This workflow searches for the pressure that brings the maximum zone-centre phonon frequency without LO shift of Mg2FeH6 (Fm-3m) to 1960 cm⁻¹ (tolerance 7 cm⁻¹). Each run is a PBEsol calculation in VASP. The permitted settings are fixed at 0, 5, 10 and 20 GPa, and no other values can be requested.

The search begins with a run at 0 GPa. The result is 1924 cm⁻¹.

With the first run at the limit of the range giving too low a value, the remaining settings all lie on one side of it. Of these, 10 GPa is taken next. The result is 1996 cm⁻¹.

The last two runs, joined by a straight line, point to about 5.0 GPa. Running at the nearest available setting, 5 GPa, gives 1962 cm⁻¹.

This meets the target of 1960 cm⁻¹ within the tolerance, which concludes the search.